### Zn2SiSnO6 (R3): finding the biaxial strain in the (11-20) plane that gives a chosen minimum direct gap

Which biaxial strain in the (11-20) plane brings the minimum direct gap of Zn2SiSnO6 (R3) to 3.66 eV, within 0.03 eV? Calculations with HSE06, carried out in the unnamed plane-wave code, settle this. The structures used here come from an earlier relaxation with r2SCAN. Calculations can be run only at the settings 0, +1.2, +2.4 and +3.6 %.

At 0 %, the calculation yields 4.05 eV.
With the first run at the edge of the range and its value too high, one side of the range is closed. The next run is at +1.2 %. Its value is 3.85 eV.
The last two runs define a straight line. It meets the target at roughly +2.3 %, so the next run is at +2.4 %. The value is 3.64 eV.
This value is close enough to the target of 3.66 eV. No further run is needed.